### Na2GeO3 (Cmc2_1): the biaxial strain in the (001) plane that gives a chosen band gap

For Na2GeO3 (Cmc2_1), the biaxial strain in the (001) plane is sought at which the band gap equals 2.800 eV to within 0.004 eV. The runs use PBEsol in SIESTA. Calculations can be done at 0, +0.75, +1.5 and +2.25 % and at no other setting.

The first run, at 0 %, gives 2.890 eV. A value that is too high at the outermost setting leaves a single direction open. The search therefore continues with +1.5 % and obtains 2.832 eV. A linear estimate from the last two runs puts the target at about +2.33 %. The nearest available setting, +2.25 %, gives 2.801 eV. This is within the tolerance, and the search ends.